At which pressure does the density of NbSiC2 (P6_3mc) reach 5.166 g/cm³, within 0.020 g/cm³? Calculations with PET-OMAD-S in UPET 0.3.1 answer this. Runs could be performed at 0, 5, 10 and 20 GPa and at no other settings.

At 0 GPa, the first run yields 4.929 g/cm³. Here the value was too low, and pressure raises the density. The next setting chosen on that basis was 10 GPa, giving 5.167 g/cm³. Since this is within the tolerance of the target value, the search was complete after two runs. For exactly 5.166 g/cm³, interpolation between the runs suggests about 9.96 GPa.